## Finding the pressure that gives AuCl3 (P2_1/c) a chosen minimum direct gap

At which pressure does the minimum direct gap of AuCl3 (P2_1/c) reach 1.44 eV, within 0.01 eV? Calculations with r2SCAN+D3(BJ) in GPAW 26.7.0 answer this. Calculations are available only at 0, 2, 4 and 8 GPa.

The search starts at 0 GPa. This gives 1.50 eV.

A result that is too high at an extreme setting leaves settings on one side only. The search therefore continued with 2 GPa. This run gave 1.47 eV.

By a linear estimate, the target lies at about 4.0 GPa. The run is made at 4 GPa, the nearest possible setting. It yields 1.44 eV.

The value is within the tolerance of the target, so the search stopped.